# Search over biaxial strain in the (001) plane for a target strain normal to the plane in AlRu (CsCl type)

Task: find the biaxial strain in the (001) plane at which the strain normal to the plane of AlRu (CsCl type) reaches -1.496 %, within 0.300 %. Calculations use PBE in CP2K. Runs can only be made at the following settings: -3, -1.5, +1.5 and +3 %.

The first run, at +3 %, gives -2.517 %. The result so far is too low, and a crystal that is stretched in a plane usually gets thinner across it. On that basis the search continues with +1.5 %, which returns -1.324 %.

That meets the target of -1.496 % within the set tolerance, so no further runs are needed. An interpolation between the runs places exactly -1.496 % at about +1.72 %.